Using SevenNet with SevenNet-0+D3(BJ), the workflow calculates the Young's modulus of 12 crystals that contain antimony one by one until it finds a value of 27.4 GPa, within 2.0 GPa. As a starting point, the workflow draws on earlier calculations of the mean nearest-neighbour distance, listed here for every candidate.

```
candidate          mean nearest-neighbour distance (Å)
Sb2As2Te5Se (R3m)                                 2.91
Al5Sb4As (Imm2)                                   2.58
BiSbTe3 (P2/m)                                    3.05
BiSbS2I2 (Pmn2_1)                                 2.78
Bi2Sb2Te3S3 (R3m)                                 2.92
Ca4SbAsO (I4mm)                                   2.59
In2Sb2Te5Se (R3m)                                 2.96
GaIn4Sb3As2 (Cm)                                  2.66
Sc2Sb2Te3Se3 (Cm)                                 2.78
TaIn2SbO8 (Cm)                                    2.00
Al4GaSb2P3 (R3m)                                  2.42
Al2Ga2SbAs3 (Cm)                                  2.47
```

Since, among crystals that contain antimony, the Young's modulus has mostly been lower where the mean nearest-neighbour distance is larger, the workflow takes this into account when choosing the next candidate.

The first candidate is In2Sb2Te5Se, whose Young's modulus comes out as 20.3 GPa.

Since the result lies below the target, a crystal with a smaller mean nearest-neighbour distance is taken next: Sb2As2Te5Se, at 2.91 Å, which gives 27.0 GPa.

This crystal satisfies the target within the tolerance, which ends the search after two runs.